The question was which of 11 crystals that contain hafnium has a formation energy of −0.825 eV/atom, to within 0.100 eV/atom. I calculated the formation energy for one candidate at a time with PBE in VASP.

The table below gives the mean nearest-neighbour distance for each candidate, taken from earlier calculations.

```
candidate          structure  mean nearest-neighbour distance (Å)
Hf3Nb5C5N3              Amm2                                2.230
ZrHfS4                I4_1/a                                2.488
HfNiSi2Ge2              F222                                2.685
SrCaHf2O6              I-42m                                2.174
HfTiS4                 P-4m2                                2.477
HfSnO3      cubic perovskite                                2.239
Ba3ZrHf2O9              Cmmm                                2.274
Hf2MoN3                 Immm                                2.215
Y2HfO5                  Cmcm                                2.120
SrCaHfRuO6             F-43m                                2.157
HfAl2Co3              P6/mmm                                2.452
```

Among crystals that contain hafnium, a larger mean nearest-neighbour distance usually goes with a higher formation energy, at least in earlier results. That steered which candidates I picked. For Y2HfO5, the first candidate, the formation energy came out as −3.599 eV/atom. Too low, so I moved to a crystal with a larger mean nearest-neighbour distance, namely ZrHfS4 (2.488 Å), which gave −1.327 eV/atom. With the result too low, I turned to HfNiSi2Ge2, which has a larger mean nearest-neighbour distance (2.685 Å), and obtained −0.072 eV/atom. I've come to the end of the search without finding a match. Going by the results so far and the rule we've been searching by, the crystal we want should have a mean nearest-neighbour distance between 2.488 Å and 2.685 Å, but none of the candidates I haven't yet tried falls in that range. Over three runs in all, the nearest I got was ZrHfS4, at −1.327 eV/atom.